**Finding the pressure at which PdAsSe (Immm) reaches a target lattice parameter a**

Which pressure gives PdAsSe (Immm) a lattice parameter a of 3.637 Å? We accept results within 0.007 Å. The calculations use VASP 6.6.1 with PBE+D3(BJ). The available settings are 0, 5, 10 and 20 GPa. Runs at any other setting are not possible.

We begin with 0 GPa and obtain 3.686 Å.

With the value too high, and knowing that pressure usually shortens the lattice parameters, we choose 5 GPa. This run gives 3.638 Å.

This is close enough to 3.637 Å. The search ends after two runs.